# A wanted ionisation energy within a set of films that contain germanium

Using GPAW 26.7.0 with WC, we calculate the ionisation energy of one candidate at a time until one of the 12 films that contain germanium comes within 0.10 eV of 7.52 eV. Keep in mind that the structures were not relaxed with the same method: the relaxation was done with r2SCAN.

The following table gives the band gap for each candidate, as obtained in earlier calculations.

```
candidate        crystal structure             film  band gap (eV)
Mg2Ge(111)            antifluorite           11.0 Å          0.427
ZrGeO4(010)                 P2_1/c            9.3 Å          2.900
GeSnTeSe(11-20)                R3m            6.3 Å          0.603
GePb2C(11-20)                  R3m            4.0 Å          0.470
GePb3C2(11-20)                P3m1            5.9 Å          0.407
GeO2(001)                 P4_12_12           18.0 Å          2.241
MgGeO3(001)                   Pnma            5.0 Å          2.327
TiGeO4(010)                   Cmmm           13.0 Å          1.313
Ge2BiSbTe5(010)                 Cm           12.1 Å          0.658
SiGeO4(010)                   Cmmm            9.2 Å          2.163
SiGe(010)                       Cm  7.9 Å, H-capped          1.156
Al2SiGeO7(010)                  Cm           11.8 Å          2.982
```

We can use what is known about films that contain germanium. In earlier results, those with a larger band gap mostly had a higher ionisation energy, and we choose the next candidate accordingly. For GeO2(001), our first candidate, the calculation gives 7.99 eV. Since we are above the target, we move to a smaller band gap. The candidate is SiGeO4(010) (2.163 eV), and it gives 7.55 eV. So this crystal fits the target within the tolerance, and we stop here.